The question was at which biaxial strain in the (0001) plane the volume per atom of NbW3S8 (P-6m2) reached 16.10 Å³, within 0.04 Å³. It was answered with GFN1-xTB calculations in tblite 0.8.0. Runs were available for -3, -2, -1 and 0 %, and only for these.

The search began at -1 %, which gave 16.65 Å³. -2 % was run next and gave 16.38 Å³. It lay on the side indicated by physics, since stretching a crystal usually gives it more volume and the value so far had been too high. Taking a straight line through the previous two runs, the target lay at about -3.0 %. -3 % was the nearest setting available and gave 16.10 Å³. The result lay within the tolerance of the target, so no further runs were made.